Search over 13 crystals that contain yttrium for a formation energy of -0.760 eV/atom within 0.090 eV/atom. Method: PBEsol in GPAW, one candidate per run. The table lists the mean nearest-neighbour distance of every candidate, as known from earlier calculations.

| candidate | structure | mean nearest-neighbour distance (Å) |
|---|---|---|
| KY2CuS4 | Cmcm | 2.555 |
| Y2In | P6_3/mmc | 3.154 |
| YCo2Ge2 | I4/mmm | 2.455 |
| Y2Hf2O7 | Fd-3m | 2.117 |
| YAl2Ge2 | P-3m1 | 2.620 |
| YNbMo4 | F-43m | 2.815 |
| Y2AlAs3 | P-6m2 | 2.798 |
| YPt2Si2 | P4/nmm | 2.554 |
| YInSi2O7 | C2 | 1.742 |
| YAl8Ru4 | I4/mmm | 2.619 |
| Y2Pt2SiTe | R3m | 2.700 |
| KYSn2O6 | I-42m | 2.145 |
| YTiSi | P4/nmm | 2.763 |

Earlier results for crystals that contain yttrium show that those with a larger mean nearest-neighbour distance mostly have a higher formation energy. This guides the choice.

First: YPt2Si2, giving -1.131 eV/atom.

Too low, hence Y2Pt2SiTe, with mean nearest-neighbour distance 2.700 Å, which is larger. It gives -1.094 eV/atom.

Too low. Next is YNbMo4, whose mean nearest-neighbour distance is larger (2.815 Å). Result: 0.098 eV/atom.

Linear estimate from the last two results: mean nearest-neighbour distance about 2.732 Å. Closest remaining: YTiSi at 2.763 Å, result -0.719 eV/atom.

This crystal is therefore the answer, found after four runs.